Here we search for the biaxial strain in the (010) plane that brings the strain normal to the plane of Ti3NbO8 (Pmm2) to 2.645 % within 0.300 %, using PBE in VASP. Keep in mind that runs are possible only at -2.4, -1.2, +1.2 and +2.4 %.

At +1.2 %, the starting point, the result is -1.286 %.

The value so far is too low. Since a crystal that is stretched in a plane usually gets thinner across it, the next run uses -1.2 %, which gives 1.342 %.

A straight line through the last two runs reaches the target at about -2.4 %. The nearest setting available is -2.4 %, and it gives 2.741 %.

With this, we are within the tolerance of the target, and no further runs are needed.